Target: a band gap of 1.094 eV within 0.010 eV for H4C8N (P-1). Variable: pressure. Calculations: rVV10, VASP. Restriction: the setting is limited to 0, 1, 2 and 3 GPa.

First result, at 0 GPa, is 1.329 eV. Since the first run already sat at an end of the range and came out too high, every remaining candidate lies on one side of it. Next: 2 GPa. Result: 1.155 eV. Estimate (straight line, last two runs): 2.7 GPa. Available setting closest to it: 3 GPa, with 1.088 eV. This is within the tolerance, and the search ends.

Each run described above appears below, listed in the order it was made.

```
pressure (GPa),band gap (eV)
0,1.329
2,1.155
3,1.088
```